The question addressed by these PBEsol calculations in Quantum ESPRESSO 7.5 is at which strain along [111] under uniaxial stress the phonon-limited electron mobility at 300 K of SiC (zinc blende) equals 1718.19 cm²/(V s), within a tolerance of 30.00 cm²/(V s). Mobilities combine HSE06 bands (VASP) with GGA electron–phonon couplings (Quantum ESPRESSO). Only the settings 0, +1.5, +3 and +4.5 % were available for the runs.

A first calculation at +1.5 % returns 1929.99 cm²/(V s). The first value lies above the target, but with only one point the direction is unclear. A second run at +4.5 % gives 1498.57 cm²/(V s). A linear estimate from the last two results places the target near +3.0 %, so the next run is at +3 %, the closest available setting. It yields 1717.70 cm²/(V s). The value is close enough to the target, and the search ends after three runs.